A crystal with an effective electron mass of 0.29 mₑ, to within 0.02 mₑ, is to be found among 12 crystals of four elements. Each candidate is calculated in turn with PBE in VASP. The band gap of each candidate, known from earlier calculations, is listed in the following table.

| candidate | band gap (eV) |
|---|---|
| La2LuTaO7 (Cmmm) | 3.05 |
| HfTiN2O (Cc) | 1.77 |
| AlGaIn2O6 (P-6m2) | 1.61 |
| Na3Li4AgSe4 (P-43m) | 1.80 |
| Ag6TeSCl2 (C2) | 0.50 |
| LaYGa2O6 (R32) | 3.49 |
| MgAlInO4 (Imma) | 2.56 |
| LuYAl2O6 (R3) | 5.27 |
| K6IBrO2 (P4/mmm) | 0.94 |
| CdSi2GeO7 (C2) | 2.85 |
| ScAl2In2N5 (R3m) | 1.05 |
| YSc2InN4 (I-4m2) | 0.78 |

A trend known from earlier results for crystals of four elements was used: a larger band gap mostly goes with a larger effective electron mass. The calculation for the first candidate, K6IBrO2, yields 0.33 mₑ. The last value lies above the target. Moving to a smaller band gap, YSc2InN4 (0.78 eV) is calculated, and 0.31 mₑ is obtained. The target 0.29 mₑ is thereby met, so this crystal was taken as the one looked for.